Sought: the biaxial strain in the (0001) plane that brings the Fermi velocity of Ni2BiAs (P-6m2) to 5.58 ×10⁵ m/s, within 0.02 ×10⁵ m/s. Each run uses PBE in CP2K. The calculations start from structures already relaxed with PBEsol. The available settings are -1.5, -0.75, 0, +0.75 and +1.5 %. No other setting can be run.

A first run at 0 % yields 5.49 ×10⁵ m/s. The value is too low. One run gives no direction, so the next run is at +1.5 %, giving 5.24 ×10⁵ m/s.

A straight line through the last two runs reaches the target at about -0.54 %. The nearest available setting, -0.75 %, gives 5.59 ×10⁵ m/s. This is within the tolerance. The search is complete after three runs.